# Finding the biaxial strain in the (110) plane that gives Al2Au (antifluorite) a chosen volume per atom

For Al2Au (antifluorite), the task is to find the biaxial strain in the (110) plane at which the volume per atom equals 18.370 Å³ to within 0.030 Å³. The runs below are PBEsol calculations done in SIESTA. The set of allowed settings is limited to -0.8, 0, +0.8 and +1.6 %.

The search begins with a run at +0.8 %, which gives 18.423 Å³. At this point the value is too high. It is known that stretching a crystal usually gives it more volume, so the search moves to 0 %. The result there is 18.295 Å³. The target 18.370 Å³ lies between the results for 0 % and +0.8 %, which are neighbouring settings, but neither result is within the tolerance. The closest is +0.8 %, with 18.423 Å³. A straight line between the two results reaches the target at about +0.47 %.